Among 11 crystals that contain antimony, which one has a band gap of 0.328 eV, within 0.050 eV? We calculate the band gap one candidate at a time with LAK in VASP. Before any of this, the structures had been relaxed with a different method, PBEsol.

Here is the mean atomic mass for each candidate, known before we start:

```
candidate,mean atomic mass (u)
InSbTe2Se (Imm2),114.2
Ga5SbAs2P2 (R3m),68.2
AlGaInSb3 (Imm2),96.1
SbTe3 (R3m),126.1
Ga2SbN (Pm),68.8
Li3SbSe3 (R-3),54.2
Cs2AgSbCl6 (P4/mmm),70.8
Li3Sb (Fm-3m),35.6
Al2In4Sb3P3 (P3m1),81.0
Sc2Al2GaSb5 (Imm2),82.2
Al3Ga2Sb2As3 (R3m),68.9
```

So, going by earlier results for crystals that contain antimony, a higher mean atomic mass mostly means a smaller band gap, and that is how the candidate is chosen.

We start with Ga2SbN, and its band gap comes out as 0.000 eV. Since that is too low, Li3SbSe3, with a lower mean atomic mass of 54.2 u, is next. Result: 2.144 eV. Following a straight line through the last two results lands at a mean atomic mass near 66.6 u. Ga5SbAs2P2, at 68.2 u, is the nearest remaining match, and it gives 0.300 eV. So the search stops here, since this crystal is the one we were after, found after three runs.